The aim of this search is to find the number of layers at which the band gap of In2SeS (R3m) reaches 0.73 eV, within 0.05 eV. Each setting is checked by a calculation with PBE+D3(BJ) in GPAW. Runs are possible only at the following settings: 1, 2, 3 and 4 layers.

The first run, at 1 layer, gives 1.77 eV.

With the starting setting at the edge of what is available and its result above the target, the search can only proceed in one direction. It moves to 3 layers, where the calculation returns 0.93 eV.

The direction of the last step was right but its size was too small, so 4 layers is tried next and gives 0.75 eV.

With this, the target of 0.73 eV is met within the tolerance, and no further runs are needed.